## Screening point defects in crystals that contain tungsten for a chosen change in volume per atom

Among 11 point defects in crystals that contain tungsten, I searched for one with a change in volume per atom within 0.200 % of 6.296 %, calculating the candidates one at a time with rev-vdW-DF2 in Quantum ESPRESSO 7.5. The following table shows, for every candidate, the distance to the site's neighbours known from earlier calculations.

```
candidate	crystal structure	defect	mean distance to neighbours (Å)
WMoTe2SeS	P3m1	Cl-doped, cell of 24 atoms	2.5054
Nb2WMoS8	Pmm2	25% Bi	2.6672
W2TeSe2S	P3m1	8.33% Br	2.6823
WMo3Te6S2	P-6m2	Cl-doped, cell of 36 atoms	2.5895
WMoTeSe3	P3m1	Cr-doped, cell of 24 atoms	2.4758
W4Te5S3	Pm	25% Ta	2.7629
WMoTeS3	P3m1	As-doped, cell of 24 atoms	2.5619
W3MoTe4Se4	Pm	25% Br	2.6206
HfWTe3S	P3m1	Ta-doped, cell of 24 atoms	2.5138
WMoTe2Se2	Pm	25% I	2.8586
TaWTeS3	P3m1	8.33% Cl	2.5769
```

Among point defects in crystals that contain tungsten, earlier results show that those with a larger distance to the site's neighbours mostly have a larger change in volume per atom. I used this to guide the choice.

A first run for Cr-doped WMoTeSe3 gives -0.852 %. Too low, so I looked for a larger distance to the site's neighbours and took W4Te5S3 with 25% Ta (2.7629 Å). The result is 0.770 %. The result lies below the target, so the next candidate was WMoTe2Se2 with 25% I, with a larger distance to the site's neighbours of 2.8586 Å. Its result is 6.391 %. This is the crystal sought, with a value that matches 6.296 % within the tolerance.